# Reaching a chosen lattice parameter a in Al (P6_3/mmc) by adjusting the pressure

At which pressure does Al (P6_3/mmc) attain a lattice parameter a of 2.814 Å, within 0.003 Å? PET-OMAD-S calculations in UPET address this. We considered exclusively the values 0, 1.5, 3 and 6 GPa.

At 0 GPa, the initial calculation yields 2.833 Å. At this stage the result is too high. It is known that pressure usually shortens the lattice parameters. The search therefore moves to 3 GPa, which yields 2.795 Å. Following a straight line through the latest pair of runs points to roughly 1.5 GPa. The calculation at 1.5 GPa returns 2.816 Å. Since this matches the target of 2.814 Å within the tolerance, no further runs are needed.